**MnFeCo2 (P2/m): control of the volume per atom by variation of the strain along [100] under uniaxial stress**

The aim is to identify the strain along [100] under uniaxial stress for which the volume per atom of MnFeCo2 (P2/m) equals 11.54 Å³ to within 0.01 Å³. This is addressed by calculations with VASP at the PBE level. Runs are possible at 0, +1, +2 and +3 % only, and no other settings were considered.

Starting at +1 %, the calculation yields 11.60 Å³.

The last value was found to be too high. This points to the side of 0 %, because stretching a crystal usually gives it more volume, and a value of 11.54 Å³ was obtained with that setting.

This result meets the target within the tolerance. The search was accordingly concluded, two runs having been made in all.